# Finding the pressure that gives GaInCu2S4 (I-42m) a chosen density

Target: a density of 4.844 g/cm³ for GaInCu2S4 (I-42m), within 0.020 g/cm³, reached by adjusting the pressure. Method: PBEsol, in VASP. The possible settings for a run are limited to 0, 1.5, 3, 4.5 and 6 GPa, so the answer has to be found among these values.

Run 1 is made at 0 GPa. It gives 4.690 g/cm³. So far the result is too low. It is known that pressure raises the density. The search therefore continues with 3 GPa, and the calculation returns 4.851 g/cm³.

The result lies close enough to the target of 4.844 g/cm³, and the search stops after two runs. If the runs are interpolated, the setting for exactly 4.844 g/cm³ comes out at roughly 2.87 GPa.